# Finding the biaxial strain in the (0001) plane that gives SrCN2 (R-3m) a target c-axis lattice thermal conductivity at 300 K

At what biaxial strain in the (0001) plane does the c-axis lattice thermal conductivity at 300 K of SrCN2 (R-3m) reach 10.22 W/(m K), to within 0.10 W/(m K)? This is answered with a series of PET-OMAD-S calculations in UPET. No intermediate settings are available, as runs are limited to -1.6, -0.8, 0, +0.8 and +1.6 %.

We start at 0 %, which gives 9.48 W/(m K).

This is too low, and one run does not show which way to go, so a second run is made at -1.6 %. It gives 10.79 W/(m K).

The last two runs, joined by a straight line, point to about -0.90 %. Running at the nearest available setting, -0.8 %, gives 10.19 W/(m K).

This lies within the tolerance, so the search ends.